Problem: find the biaxial strain in the (010) plane at which the in-plane stress of TaWMo4P6 (Pmm2) reaches 3.306 GPa within 0.600 GPa. The in-plane stress is calculated with PBEsol in VASP 6.6.1. Runs can be performed at -1.6, -0.8, +0.8 and +1.6 %, and at no other setting.

Starting at −1.6 %, the result is −6.464 GPa.

Present result: too low. Relevant relation: more stretching needs more tensile stress. Next setting: +0.8 %. Result at +0.8 %: 2.952 GPa. The deviation from 3.306 GPa is within the tolerance. The search is complete after two runs.